To find which of 13 films that contain chromium reaches a maximum atomic spin moment of 1.75 μB within 0.09 μB, we ran PBEsol calculations in Quantum ESPRESSO 7.5, one candidate at a time.

Values of mean nearest-neighbour distance for all candidates were available from earlier calculations:

| candidate | crystal structure | film | mean nearest-neighbour distance (Å) |
|---|---|---|---|
| Li2CrF6(100) | P4_2/mnm | 4.6 Å | 1.750 |
| TaCrO4(010) | Cmmm | 13.1 Å | 1.940 |
| CrPdSb2(10-10) | P-3m1 | 7.1 Å | 2.673 |
| TiCrSb2(11-20) | P-3m1 | 8.1 Å | 2.680 |
| CrO2(100) | P4_2/mnm | 8.8 Å | 1.824 |
| CrTe(11-20) | NiAs type | 4.0 Å | 2.712 |
| YCrO3(100) | Pnma | 8.3 Å | 1.976 |
| TiCrO4(100) | Cmmm | 12.7 Å | 1.832 |
| Mn2CrSe3(100) | Immm | 7.4 Å | 2.532 |
| Cr3S4(001) | C2/m | 10.4 Å | 2.274 |
| CrFe2(001) | Fmmm | 11.8 Å | 2.393 |
| CrPbO4(010) | Cmmm | 6.7 Å | 1.947 |
| CrAu3(111) | Cu3Au type | 7.0 Å | 2.830 |

Earlier results for films that contain chromium showed that those with a larger mean nearest-neighbour distance mostly have a larger maximum atomic spin moment. This guided the choice of candidates.

A first calculation for YCrO3(100) gave 2.20 μB.

The value was above the target. We moved to a smaller mean nearest-neighbour distance and took CrO2(100) (1.824 Å), which gave 1.74 μB.

The result was within the tolerance, and the search ended with this crystal.